Goal: find one of 11 crystals of space group P4/mmm that contain arsenic with a density of 6.584 g/cm³, within 0.100 g/cm³. Candidates are calculated one by one with PBE in the unnamed plane-wave code.

Each candidate's mean atomic mass is already known. It is listed below.

| candidate | mean atomic mass (u) |
|---|---|
| GaAs2 | 73.2 |
| SnAsTe3 | 115.3 |
| LaAs | 106.9 |
| ScAsS | 50.6 |
| AlInAsP3 | 51.6 |
| AlAs5 | 66.9 |
| TaAs | 127.9 |
| In3As | 104.8 |
| As | 74.9 |
| Sc7As | 48.7 |
| Ga3InAs2 | 79.0 |

The search relies on a rule for crystals of space group P4/mmm that contain arsenic. From earlier results, those with a higher mean atomic mass mostly show a higher density.

The first candidate is AlAs5. Its density comes out as 4.156 g/cm³.

The result is below the target. Next is In3As, whose mean atomic mass is higher, at 104.8 u. It gives 6.646 g/cm³.

This crystal is the match. The search took two runs.